**Finding a crystal with a target mean nearest-neighbour distance among crystals of three elements**

Out of 8 crystals of three elements, which one has a mean nearest-neighbour distance of 2.59 Å, to within 0.02 Å? I calculated the candidates one by one with r2SCAN in VASP. The mean atomic mass is already known for every candidate, as listed below.

| candidate | structure | mean atomic mass (u) |
|---|---|---|
| KLi3F4 | Pm-3m | 16.99 |
| Si4SnC | P3m1 | 40.51 |
| InCo4Bi | P-6m2 | 93.26 |
| Sc2SeO2 | I4/mmm | 40.18 |
| LuNiSb | half-Heusler | 118.47 |
| GaAlSb2 | R-3m | 85.06 |
| YRu3Si2 | P6/mmm | 74.71 |
| Nb2PbC | P6_3/mmc | 101.26 |

Among crystals of three elements, the earlier results show a trend: a higher mean atomic mass mostly comes with a larger mean nearest-neighbour distance. This tells us where to look.

First up is KLi3F4, and its mean nearest-neighbour distance is 2.31 Å.

That falls short, so the next candidate is YRu3Si2, with a higher mean atomic mass of 74.71 u. Its result is 2.54 Å.

A linear estimate based on the last two results points to a mean atomic mass of around 87.26 u. I took GaAlSb2, whose mean atomic mass of 85.06 u is closest, and got 2.86 Å.

To sum up the three runs: the results and the search rule point to a mean atomic mass somewhere between 74.71 u and 85.06 u for the crystal we want. Looking through the candidates not yet tried, none has a mean atomic mass in that interval. The best result so far remains 2.54 Å, for YRu3Si2.